## Screening crystals of space group I-42d that contain selenium by lattice parameter a

We want to find, among 12 crystals of space group I-42d that contain selenium, one with a lattice parameter a of 7.5915 Å give or take 0.0400 Å. Each candidate is calculated in turn using UPET with PET-OMat-S. The following table gives the mean atomic mass of each candidate, known before the search starts.

\begin{tabular}{lr}
\hline
candidate & mean atomic mass (u) \\
\hline
SnSe2 & 92.2 \\
MgZnSe2 & 61.9 \\
NaGaSe2 & 62.7 \\
KInSe2 & 78.0 \\
LiGaSe2 & 58.7 \\
SiSe2 & 62.0 \\
Mg2TeSe & 63.8 \\
Zn2SeS & 60.4 \\
CuBSe2 & 58.1 \\
AlCuSe2 & 62.1 \\
LiInSe2 & 69.9 \\
MgCdSe2 & 73.7 \\
\hline
\end{tabular}

In earlier results for crystals of space group I-42d that contain selenium, the lattice parameter a was mostly larger where the mean atomic mass was higher. We use that to pick the next candidate. To begin, we calculate NaGaSe2 and obtain 6.6537 Å. Since we fell short, the next choice is KInSe2, with a higher mean atomic mass of 78.0 u. Its result is 7.5662 Å. That matches 7.5915 Å within the tolerance, so this crystal is the one, found after two runs.